### Finding the strain along [001] under uniaxial stress that gives TiSiO4 (Cmmm) a target volume per atom

We look for the strain along [001] under uniaxial stress at which TiSiO4 (Cmmm) has a volume per atom of 9.08 Å³, within 0.01 Å³, using PBEsol calculations in Quantum ESPRESSO 7.5. Calculations are available only at the following settings: -1, 0, +1 and +2 %.

The search begins at 0 %, with a result of 9.11 Å³. The value so far is too high. Since stretching a crystal usually gives it more volume, the next run moves to -1 %, which gives 9.08 Å³. This lies within the tolerance of the target, so the search ends after two runs.